# Search for a target density among crystals that contain arsenic

The aim was to find which of 10 crystals that contain arsenic has a density of 9.03 g/cm³, within 0.10 g/cm³. Candidates were calculated one after another using r2SCAN in the unnamed code.

The candidates and their known mean atomic mass are listed below.

```
candidate	structure	mean atomic mass (u)
AlGa3Bi2As2	Cm	100.49
Al2Ga3InAs6	P31m	68.96
Ga3InSb3As	Amm2	95.52
CoAs6Te2	P-62m	84.85
Ba2TaAsO6	Fm-3m	62.65
Ta2Nb3As5	C2/m	101.52
Ba2Zn3As2O2	I4/mmm	72.52
Al3As2P	Cmc2_1	43.63
Al4GaAs5	Cm	55.23
In3AsN2	Cmc2_1	74.57
```

In earlier results for crystals that contain arsenic, crystals whose mean atomic mass is higher mostly have a higher density. We rely on this trend when selecting candidates.

In3AsN2 was calculated first and gave a density of 6.53 g/cm³.

To raise the result, the next candidate needed a higher mean atomic mass. Ta2Nb3As5, with 101.52 u, gave 8.96 g/cm³.

It is therefore the crystal that was looked for. The search required two runs.